For Tl4Pt (Im-3m), the aim is a volume per atom of 26.649 Å³, within 0.090 Å³, by adjusting the pressure. Each run is calculated with PET-OMAD-S in UPET. Calculations are available only at 0, 1, 2, 3 and 4 GPa.

At 2 GPa, the first run yields 26.899 Å³.

The value so far is too high. Since pressure lowers the volume per atom, the next setting is 3 GPa, which gives 26.454 Å³.

The target of 26.649 Å³ lies between the results for the neighbouring settings 2 GPa and 3 GPa, yet neither comes within the tolerance. The closer is 3 GPa, with 26.454 Å³, and a straight line between the two results reaches the target at about 2.6 GPa.